## Data for Sn (diamond): shortest interatomic distance against isotropic strain

The isotropic strain at which the shortest interatomic distance of Sn (diamond) comes to 2.914 Å, within 0.006 Å, is sought. Calculations were performed with PBEsol in the unnamed plane-wave code. No settings other than -2, 0, +0.5, +2.5 and +3 % were considered in the calculations.

The search is started at 0 %, where 2.832 Å is obtained. The next run used +2.5 %, which gave 2.903 Å. This setting was chosen on the side indicated by physics, since stretching the lattice lengthens the bonds and the preceding value was too low. By a linear estimate from the last two runs, the target lies at about +2.89 %. The run is made at the nearest available setting, +3 %, and gives 2.917 Å. The target 2.914 Å is thereby reached within the tolerance, and no further runs were made.